Target: an effective hole mass of 3.170 mₑ for HfO2 (P2_1/c), to within 0.030 mₑ. Variable: strain along [010] under uniaxial stress. Calculations: PBE, the unnamed code. Calculations are available only at 0, +0.8, +1.6 and +2.4 %.

Run 1: 0 %, result 2.481 mₑ. The value from the first run, taken at the outermost setting, was too low. This left one side of the range open, and +1.6 % was tried next, with the result 2.732 mₑ.

Right direction, insufficient step. Continuing to +2.4 % gives 3.176 mₑ. This meets the target within the tolerance. No further runs were made. An interpolated estimate of the setting for exactly 3.170 mₑ is +2.389 %.